One at a time, 11 crystals of space group P3m1 are calculated with SevenNet-l3i5 in SevenNet 0.13.0 until one reaches a maximum zone-centre phonon frequency without LO shift of 272.1 cm⁻¹, within 10.0 cm⁻¹.

Earlier calculations provide these bulk moduli for the candidates:

```
candidate   bulk modulus (GPa)
ScGaInN3                184.77
TiTa2NbCo8              218.43
In2SbAs                  41.78
Al5NiPt4                135.79
HfTiCN                  247.59
GaCuSO                   71.11
SrAl2GaAs                49.48
Be2Hg2SeS3               59.58
Ce2LuYO6                118.64
MgZnCdS3                 57.70
Si5GeSn2                 58.06
```

For crystals of space group P3m1, earlier results show bulk modulus and maximum zone-centre phonon frequency without LO shift mostly rising together. A higher bulk modulus therefore points to a higher maximum zone-centre phonon frequency without LO shift.

The search starts with GaCuSO, which gives 376.3 cm⁻¹. Above the target. Next is In2SbAs, whose bulk modulus is lower at 41.78 GPa, giving 197.0 cm⁻¹. By a linear estimate from the last two results, the target lies near a bulk modulus of 54.06 GPa. The closest candidate left is MgZnCdS3 (57.70 GPa), which yields 349.7 cm⁻¹. The last two results, joined by a straight line, place the target at a bulk modulus of about 49.61 GPa. SrAl2GaAs, at 49.48 GPa, is nearest and gives 277.3 cm⁻¹. This is the crystal the search was looking for.